**Solution: choosing the share of Pb replaced by P that gives KPb2 (cubic Laves) its wanted mean nearest-neighbour distance**

Using PET-OMat-S in UPET 0.3.1, runs at several settings of share of Pb replaced by P are made until the mean nearest-neighbour distance of KPb2 (cubic Laves) lies within 0.03 Å of 3.58 Å. Only the following settings are available: 0, 50, 75 and 100 %.

Starting at 50 %, the result is 3.25 Å. The result lies below the target. To find the direction, a second run is made at 75 %: 3.11 Å. Wrong direction: the value moved away from the target, so 0 % is tried on the other side and gives 3.59 Å. This is within the tolerance, so the search ends here. Between the runs, an interpolation gives about 1.5 % for exactly 3.58 Å.